The target is a maximum atomic spin moment of 2.917 μB ± 0.100 μB. Among 13 crystals that contain palladium, candidates are calculated one by one using PBEsol (VASP 6.6.1). The mean nearest-neighbour distance of the candidates, known from previous calculations, is listed below.

```
candidate     structure  mean nearest-neighbour distance (Å)
FePd2Ir         Heusler                                2.635
NiPd              P-3m1                                2.499
VNi2Pd3Si2Ge         Pm                                2.381
CoAg5Pd3Sn3        P3m1                                2.703
Fe2Co3Pd3         P-4m2                                2.546
FeCo3Ni3Pd        P-4m2                                2.462
Co3Pd3Si2Ge         P-6                                2.353
MnFePd5Pt          Pmmm                                2.699
Co6Pd2SiGe3        P3m1                                2.362
Co5Pd3SiGe3        P3m1                                2.390
FeCo2Pd4           R-3m                                2.591
MnNi6Pd          P4/mmm                                2.478
Co3Pd             P-3m1                                2.474
```

The selection is guided by earlier results for crystals that contain palladium: in these, mean nearest-neighbour distance and maximum atomic spin moment mostly increase together.

Initial candidate: Co3Pd, with 1.920 μB. The result is too low. Next is a crystal with a larger mean nearest-neighbour distance: FeCo2Pd4, with 2.591 Å. It gives 2.869 μB. As this result lies within tolerance of the target value, this crystal is the one sought.